Calculations with PBE in VASP 6.6.1 are used to identify the biaxial strain in the (111) plane that brings the volume per atom of GaIn3P4 (P-43m) to 25.4 Å³, within 0.1 Å³. The set of permitted settings comprises -2.4, -1.2, 0, +1.2 and +2.4 % and nothing beyond these.

At −1.2 %, the first run produces a value of 24.5 Å³. It is known that stretching a crystal usually gives it more volume. As the value at this stage is too low, the search proceeds to +1.2 %, which gives 25.4 Å³. This agrees with the target within the tolerance, so no further calculation is required.